Runs with PBEsol in VASP 6.6.1 determine the biaxial strain in the (001) plane at which W (bcc) has an in-plane stress of -5.7 GPa, within 1.0 GPa. Runs are possible at -2, -1, +1 and +2 % only.

The first run, at -2 %, gives -12.0 GPa. The current value is too low. It is known that more stretching needs more tensile stress. This points the search to -1 %, and the run there gives -5.7 GPa. This lies within the tolerance, so the search stops here.